Dependence of the volume per atom of Ti2SeS (Pmm2) on biaxial strain in the (010) plane

The question addressed here is at which biaxial strain in the (010) plane the volume per atom of Ti2SeS (Pmm2) comes to 15.804 Å³ within 0.040 Å³. Calculations with LDA in VASP 6.6.1 provide the answer. Calculations are available only at the settings 0, +1.2, +2.4 and +3.6 %.

The search begins at 0 %, where the result is 15.077 Å³. The value obtained so far is too low. Since stretching a crystal usually gives it more volume, the next run uses +1.2 %, which gives 15.305 Å³.

A linear estimate from the last two results places the target near +3.8 %. The closest setting available, +3.6 %, yields 15.813 Å³. This satisfies the tolerance, which concludes the search.